A target change in volume per atom among lanthanum-doped crystals

One candidate at a time, PBE calculations in VASP give the change in volume per atom of 10 lanthanum-doped crystals, until one reaches 4.770 % within 0.300 %. Values of the distance to the site's neighbours, known from earlier calculations, are available for every candidate:

\begin{tabular}{lrrr}
\hline
candidate & crystal structure & defect & mean distance to neighbours (Å) \\
\hline
BaTiO3 & R3m & La-doped, −1.6\% biaxial strain in the (0001) plane, cell of 35 atoms & 2.7580 \\
MgZn2O3 & Cmc2\_1 & La-doped, cell of 24 atoms & 2.2696 \\
Mg3Zn5O8 & Imm2 & La-doped, cell of 32 atoms & 2.2747 \\
YSb & rock salt & La-doped, cell of 32 atoms & 3.1737 \\
HfO2 & P4\_2/nmc & La-doped, +0.75\% biaxial strain in the (001) plane, cell of 24 atoms & 2.4046 \\
SrPt2 & cubic Laves & La-doped, cell of 24 atoms & 3.2912 \\
Sr3HfTi2O9 & P4/mmm & La-doped, cell of 30 atoms & 2.7806 \\
BaTi2As2O & P4/mmm & La-doped, cell of 24 atoms & 3.8112 \\
Zr2TiSiO8 & I-4m2 & La-doped, cell of 36 atoms & 2.4157 \\
CaF2 & fluorite & La-doped, cell of 24 atoms & 2.4958 \\
\hline
\end{tabular}

Earlier results for lanthanum-doped crystals show that those with a larger distance to the site's neighbours mostly have a smaller change in volume per atom. The search uses this to choose the next candidate.

For La-doped BaTi2As2O, the first candidate, the result is -3.067 %. Too low. The next candidate, La-doped CaF2, has a smaller distance to the site's neighbours of 2.4958 Å and gives 3.694 %. A straight line through the last two results puts the target at a distance to the site's neighbours of about 2.2865 Å. Of the remaining candidates, La-doped Mg3Zn5O8 comes nearest, at 2.2747 Å, and gives 4.751 %. This crystal is the one that was looked for, and the search ends after three runs.